Question: which of 8 crystals with the zinc-blende structure has a Young's modulus of 125.67 GPa, within 4.00 GPa? The Young's modulus is calculated with SevenNet-0+D3(BJ) in SevenNet, one candidate at a time. Earlier calculations give the following values of the mean nearest-neighbour distance for the candidates.

| candidate | mean nearest-neighbour distance (Å) |
|---|---|
| MgO | 1.983 |
| HgS | 2.566 |
| ZnO | 1.991 |
| HgTe | 2.840 |
| BeO | 1.643 |
| CdO | 2.212 |
| ZnSe | 2.453 |
| HgSe | 2.679 |

For crystals with the zinc-blende structure, earlier results indicate that the Young's modulus is mostly lower when the mean nearest-neighbour distance is larger. This is used to select candidates.

1. The search begins with ZnO, for which the calculated Young's modulus is 94.66 GPa.
2. This is too low, so a crystal with a smaller mean nearest-neighbour distance is next: MgO, with a mean nearest-neighbour distance of 1.983 Å. It gives 124.50 GPa.

With a deviation from 125.67 GPa inside the tolerance, this crystal is the one sought.